It is to be determined at which biaxial strain in the (0001) plane a band gap of 0.16 eV ± 0.02 eV is obtained for Mo2TeSe2S (P3m1). LDA+SOC calculations are run in GPAW 26.7.0 for this. The crystal structures had been relaxed with r2SCAN+rVV10 before these calculations. The runs are restricted to 0, +1, +2 and +3 %.

The first run is made at 0 %, and 0.48 eV is obtained.

Too high a value was returned by the first run, made at an extreme setting. This left settings on a single side, of which +2 % was taken next. It gave 0.15 eV. With this, the target of 0.16 eV is met within the tolerance, and the search is ended.